I searched for the share of Si replaced by Sn at which the longitudinal speed of sound of Si (diamond) is 4.0 km/s, give or take 0.2 km/s, using PBE in VASP. Runs are possible at 0, 12.5, 50, 75 and 100 % and at no setting in between.

I started at 100 %, which gave 3.4 km/s. Because the starting run was at the edge of the settings and fell short, the candidates narrowed to one side. Running 50 % gave 4.9 km/s. Drawing a straight line through the last two results puts the target near 80 %, so I went to the closest setting, 75 %, and got 4.0 km/s. This lands close enough to the target of 4.0 km/s, and the search ended after three runs.